Goal: find the shear strain between [1-100] and [11-20] that gives TiNbC2 (R-3m) a Fermi velocity of 6.037 ×10⁵ m/s, to within 0.006 ×10⁵ m/s. Each run is a PBEsol calculation in ABINIT 10.8.3. The structures were relaxed beforehand with r2SCAN. The available settings are 0, +1.8, +3.6 and +5.4 %. No other settings can be run.

We start at 0 %. The result is 6.101 ×10⁵ m/s. After a first run at the end of the range that came out too high, only one direction is left. +1.8 % gives 6.070 ×10⁵ m/s. From the last two runs, a straight line hits the target at roughly +3.7 %. At +3.6 %, the closest setting, the result is 6.035 ×10⁵ m/s. The run at +3.6 % gives 6.035 ×10⁵ m/s, which meets the target of 6.037 ×10⁵ m/s. In all, three runs were needed.